**Required pressure for a given density of In2AsP (P-4m2)**

The question is at which pressure the density of In2AsP (P-4m2) reaches 5.242 g/cm³, within 0.008 g/cm³. I answer it with PET-OMAD-S calculations in UPET. Runs are available only at 0, 0.5, 1 and 2 GPa.

A first calculation at 0 GPa yields 5.201 g/cm³. Status: the value is too low. From physics, pressure raises the density. I therefore ran 1 GPa next, which returned 5.286 g/cm³. From the last two runs, a linear estimate points to about 0.48 GPa, so I chose 0.5 GPa as the nearest available setting. It gives 5.244 g/cm³. That meets the target within tolerance. I ended the search after three runs.